**GeSnO4 (I-4m2): choice of strain along [001] under uniaxial stress for a target minimum direct gap**

Question: which strain along [001] under uniaxial stress brings the minimum direct gap of GeSnO4 (I-4m2) to 2.89 eV, within 0.02 eV? Method: G0W0@PBE in VASP. The geometries used here come from an earlier relaxation with PBE. No setting other than -1.2, 0, +1.2 and +2.4 % is open for a run.

The first run, at −1.2 %, gives 3.24 eV. The first run sat at the edge of the available settings. It came out too high. Settings on only one side are left to try. The run with +1.2 % gives 2.99 eV. The last two points, joined by a straight line, meet the target at about +2.2 %. The closest setting on offer is +2.4 %. There the value is 2.88 eV. That is within the allowed distance from 2.89 eV. The search is complete.